I go through 11 crystals that contain scandium one by one, calculating the formation energy with PBEsol in VASP, until one is within 0.0600 eV/atom of -1.2318 eV/atom. Earlier calculations give the following mean nearest-neighbour distance for the candidates:

| candidate | mean nearest-neighbour distance (Å) |
|---|---|
| Y2Sc2AlN5 (C2/m) | 2.182 |
| ScZn2Ge2 (I4/mmm) | 2.600 |
| YScInN3 (Cmcm) | 2.276 |
| Sr2Sc2As2C (P-6m2) | 2.642 |
| ScInSeO2 (P2/m) | 2.169 |
| YSc3In2N6 (Pmmm) | 2.284 |
| Sc5Al2As7 (C2/m) | 2.643 |
| CaMg4Sc (P-6m2) | 3.102 |
| Sc2Ga2As3N (I4/mmm) | 2.343 |
| ScInAg2S4 (I-4) | 2.463 |
| LiScTe4 (P2_1/c) | 2.818 |

I go by a trend from earlier results for crystals that contain scandium: the ones with a larger mean nearest-neighbour distance mostly also have a higher formation energy.

I begin with Sc2Ga2As3N and get -0.6576 eV/atom. Since the value is too high, I pick ScInSeO2, whose mean nearest-neighbour distance is smaller at 2.169 Å. Result: -1.7488 eV/atom. Drawing a straight line through the last two points, I expect the target near a mean nearest-neighbour distance of 2.251 Å. I take YScInN3 (2.276 Å) and get -1.2274 eV/atom. That is the one. I stop here.